The aim was a net spin moment per atom of 1.1 μB for Al3Fe5 (Cmmm), to within 0.1 μB, by adjusting the share of Fe replaced by Ni. The calculations used HISS in the unnamed code. The crystal structures had been relaxed with PBEsol before these calculations. Calculations can only be run at the following settings: 0, 20, 60 and 80 %.

At 0 %, the calculation gives 1.5 μB. Since the starting point was an extreme setting and the result was too high, the search can only move in one direction. The next candidate is 20 %, and it yields 1.3 μB. The direction was correct but the step too short, so I went on to 60 %, which gave 0.8 μB. Neither 20 % nor 60 % gives a result within the tolerance, although the target of 1.1 μB lies between their results and the two are neighbouring settings. The search therefore ends with no match. The better of the two is 20 %, at 1.3 μB, and a straight line between the results would meet the target near 36 %.